**Finding the biaxial strain in the (0001) plane that gives FeNi3 (R-3m) a chosen volume per atom**

The question is this. At what biaxial strain in the (0001) plane does the volume per atom of FeNi3 (R-3m) reach 11.022 Å³, within 0.030 Å³? We answer it with PBEsol calculations in VASP 6.6.1. We can only run the calculations at -1.5, 0, +1.5 and +3 %.

We start at 0 %. The result is 10.545 Å³. The current value is too low. It is known that stretching a crystal usually gives it more volume. This points towards +3 %, which gives 11.005 Å³. That lies within the tolerance. The search is complete after two runs.